Which of 12 crystals of space group C2/m has a Fermi velocity of 3.14 ×10⁵ m/s, within 0.30 ×10⁵ m/s? This was determined by calculating the Fermi velocity of one candidate at a time in the unnamed plane-wave code with r2SCAN. Values of volume per atom known from earlier calculations are listed below for each candidate:

```
candidate,volume per atom (Å³)
GaInAs2,20.90
Na,37.73
V2GeC,12.03
Al2CuRh,13.56
InSn,26.88
Al3Cu,14.69
In3Sn,26.67
GaAlSb2,23.27
Ta2Cl,17.93
AgHgPd2,16.80
CoPd,13.13
InSb,27.23
```

The choice was guided by a trend seen in earlier results for crystals of space group C2/m: a larger volume per atom mostly comes with a higher Fermi velocity.

The search begins with Na. Its Fermi velocity comes out as 10.46 ×10⁵ m/s. As the result is above the target, GaInAs2 was chosen next for its smaller volume per atom (20.90 Å³). This gives 7.21 ×10⁵ m/s. Too high a value is obtained, so the search moves to a smaller volume per atom. V2GeC, at 12.03 Å³, gives 3.28 ×10⁵ m/s. This is therefore the crystal that was being looked for, with the target of 3.14 ×10⁵ m/s met within tolerance.